## Finding the biaxial strain in the (001) plane that gives Zn5SeS4 (I-4m2) a chosen volume per atom

This page records a search for the biaxial strain in the (001) plane at which the volume per atom of Zn5SeS4 (I-4m2) comes to 20.660 Å³, with a tolerance of 0.040 Å³. All runs use PET-OMat-S in UPET 0.3.1. We can run calculations at -2.4, -1.2, 0, +1.2 and +2.4 % and at no other settings.

The search begins with a run at 0 %, giving 20.854 Å³. So far the result is too high, and we know that stretching a crystal usually gives it more volume. That points to −2.4 % as the next setting. It gives 20.401 Å³. Drawing a straight line through the last two results puts the target at roughly −1.0 %. We therefore run at −1.2 %, the closest setting available, and get 20.633 Å³. This meets the target of 20.660 Å³ within the tolerance, so no further runs are needed.